# Screening of crystals of space group F-43m that contain selenium for a target lattice parameter a

The question was which of 11 crystals of space group F-43m that contain selenium would reach a lattice parameter a of 10.054 Å, to within 0.040 Å. To answer it, the lattice parameter a was calculated for one candidate after another with PBEsol, using the unnamed plane-wave code.

The following table lists the candidates with their mean atomic mass, which did not need to be calculated.

| candidate | mean atomic mass (u) |
|---|---|
| Ta4FeTe4Se4 | 124 |
| Ta4InTe4Se4 | 128 |
| CsLiMoSe4 | 79 |
| GaMo4Se8 | 83 |
| Ga5CuSe8 | 75 |
| In5CuSe8 | 91 |
| Cr4GaSe8 | 70 |
| LiAlFe4Se8 | 64 |
| InFe4AuSe8 | 83 |
| Ta4GaTe4Se4 | 125 |
| Cu8Se3O | 63 |

For crystals of space group F-43m that contain selenium, earlier results had shown that a higher mean atomic mass mostly went with a larger lattice parameter a. The next candidate was chosen with this in mind.

I started with Ta4InTe4Se4, which gave 10.993 Å. Because the result was too high, the search turned to a lower mean atomic mass. CsLiMoSe4, with a mean atomic mass of 79 u, gave 10.860 Å. This was too high, so a crystal with a lower mean atomic mass was chosen next: Cu8Se3O, whose mean atomic mass was 63 u. It gave 9.870 Å. The last two results, joined by a straight line, pointed to a mean atomic mass of about 66 u. The next candidate was therefore LiAlFe4Se8, with 64 u, and it gave 10.066 Å. The result was within the tolerance, so this crystal was the one looked for.